The target is a change in volume per atom of −3.07 % for InB3As2N2 (R3m), with a tolerance of 0.30 %. The setting varied is pressure, and each point is calculated with PET-OMat-S in UPET. The accessible settings are limited to 4, 8, 12 and 16 GPa.

At 12 GPa, the first calculation yields −7.54 %. The result falls short of the target. A run at 8 GPa shows which way to move, giving −5.33 %. A straight line through the two latest results crosses the target at roughly 3.9 GPa. With 4 GPa as the nearest available setting, the run gives −2.86 %. The tolerance is met, and the search concludes.